Density of Si3Ge5 (P3m1) as a function of biaxial strain in the (0001) plane

This section records a search for the biaxial strain in the (0001) plane at which the density of Si3Ge5 (P3m1) equals 4.113 g/cm³ to within 0.010 g/cm³. All runs used r2SCAN in VASP. My runs can be set up at -1.2, 0, +1.2 and +2.4 % and nowhere else.

At 0 %, the first run gives 4.284 g/cm³.
So far the value is too high. Since stretching a crystal usually lowers its density, I moved to +2.4 %, which gives 4.113 g/cm³.
That result lies close enough to the target of 4.113 g/cm³, and the search stops after two runs.